### Which pressure gives the wanted mean nearest-neighbour distance for FeCo (CsCl type)

Target: a mean nearest-neighbour distance of 2.413 Å for FeCo (CsCl type), within 0.001 Å. The setting to vary is the pressure. All runs use PBEsol in VASP. Only 0, 1.5, 3 and 4.5 GPa can be used. Other settings are not available for runs.

First run: at 0 GPa, the value is 2.424 Å. So far the result is too high. Since pressure usually brings the atoms closer together, the search moves to 1.5 GPa. That run gives 2.418 Å.

The last two runs define a straight line. It meets the target near 2.8 GPa. The run is made at 3 GPa, the nearest setting, and gives 2.413 Å. That is close enough to 2.413 Å. No further runs are needed.